To identify which of 15 crystals of space group P3m1 that contain germanium had a density of 10.18 g/cm³ within 0.20 g/cm³, the candidates were calculated individually with r2SCAN in the unnamed plane-wave code. The table below gives the known mean atomic mass of each candidate.

| candidate | mean atomic mass (u) |
|---|---|
| Ge2Sn | 87.99 |
| Si4GeSn | 50.61 |
| WGeC2 | 70.12 |
| GePb4C3 | 117.18 |
| NbSi3Ge2C2 | 43.31 |
| Si5Ge6Sn | 57.91 |
| WMoSiGe | 95.13 |
| GeSn2C | 80.52 |
| TaSi2Ge2C | 65.73 |
| Ge11Sn | 76.47 |
| Si3GeC2 | 30.15 |
| Ge2Sn3C | 85.57 |
| Ge15Pb | 81.04 |
| AlGePbH | 76.95 |
| Si2Ge2PbC | 70.11 |

The choice of candidates was guided by earlier results for crystals of space group P3m1 that contain germanium, in which the density was mostly higher where the mean atomic mass was higher.

TaSi2Ge2C was calculated first, and its density was found to be 6.49 g/cm³.

Being too low, the result led to the choice of WMoSiGe, a crystal with a higher mean atomic mass of 95.13 u, which yielded 10.32 g/cm³.

This result identified the crystal that had been sought, after two runs.